For Zr2Si2SeS (P4mm), which share of Zr replaced by Hf gives a density of 7.2 g/cm³, within 0.2 g/cm³? We answer this with calculations in the unnamed code, using PBEsol. Only the settings 0, 25, 50, 75 and 100 % are available for calculation.

The search starts at 0 %. The result there is 5.6 g/cm³. With the first run already at an end of the range and its value too low, there was just one direction left to go. Moving that way to 25 % gave 6.3 g/cm³.

A linear estimate from the last two runs puts the target at roughly 57 %. We therefore run at 50 %, the closest available setting, and obtain 7.1 g/cm³. Since this is close enough to 7.2 g/cm³, the search ends at this point.